Finding the pressure that gives K2CuAs (Cmcm) its desired lattice parameter b

The aim here is to find the pressure at which K2CuAs (Cmcm) attains a lattice parameter b of 7.404 Å, to within 0.009 Å. The answer comes from calculations with PET-MAD-S 1.6, run in UPET. Within this study, a crystal can be computed at 0, 1.5, 3 and 4.5 GPa only.

The search begins at 0 GPa, where the result is 7.550 Å. It is well established that pressure usually shortens the lattice parameters. As the current result was too high, the setting 1.5 GPa was the sensible next choice, and it returned 7.466 Å. Drawing a straight line through the last two points places the target near 2.6 GPa. The run is made at 3 GPa, the nearest possible setting, and returns 7.404 Å. The value is acceptably close to 7.404 Å, and no further runs are required.